Using CHGNet 0.3.0 in the chgnet package, I search for the strain along [001] under uniaxial stress that gives SrCuO2 (P4/mmm) a density of 5.630 g/cm³, with a tolerance of 0.006 g/cm³. The workflow only runs at a fixed set of settings, so I can choose among -1.5, -0.75, 0, +0.75 and +1.5 % and no other values.

The first run, at -1.5 %, gives 5.658 g/cm³. So far the result has been too high. Stretching a crystal usually lowers its density, which is why I chose 0 % for the next run. The result was 5.604 g/cm³. Drawing a straight line through the last two points, I expect the target at about -0.72 %. The run at -0.75 %, the nearest setting, gives 5.633 g/cm³. That is within the tolerance, so the search stops here.